Which of the crystals that contain germanium comes closest to a target minimum direct gap

Here the task is to pick, out of 12 crystals that contain germanium, one whose minimum direct gap is 7.59 eV, within 0.20 eV. Each candidate is run separately with mBJ in VASP 6.6.1. Structures came from an earlier relaxation with r2SCAN. For all candidates, the mean atomic mass is known beforehand:

```
candidate	structure	mean atomic mass (u)
Mg2HfGeO6	R3	39.57
Si2GeO6	C2	24.98
MgGe2SnN4	Cm	43.04
ZnGeP2	I-42d	49.99
Si5Ge	Cm	35.51
ZnCu2GeSe4	I-42m	72.62
TiGe2SnO6	Fm-3m	40.78
MgGeO3	R-3c	28.99
HfSi2GeO8	P-1	36.27
SrGeO3	P6_3mc	41.65
ZrHfGe2O6	Pmm2	51.10
Sc2GeSnO7	Cm	35.75
```

Going by earlier results for crystals that contain germanium, those with a higher mean atomic mass mostly have a smaller minimum direct gap. This guides which one to try.

For ZnGeP2, the first candidate, the calculation gives 2.10 eV. To bring the value up, Si2GeO6 is next, as its mean atomic mass is lower (24.98 u). The result is 7.50 eV. It falls within the tolerance, so the crystal has been found.